This section determines the strain along [001] under uniaxial stress at which the uniaxial stress of GeSnO4 (Cmmm) reaches -12.23 GPa, within 1.00 GPa, using rigid-ion Morse calculations in LAMMPS. Calculations are available only at the settings -3, -1.5, +1.5 and +3 %.

At +1.5 %, the initial run gives 5.33 GPa.

Physical reasoning fixes the next step. The present value is too high, and more stretching needs more tensile stress, so the search continues with -3 %, giving -12.13 GPa.

The target of -12.23 GPa is thereby met within the tolerance, and the search ends after two runs.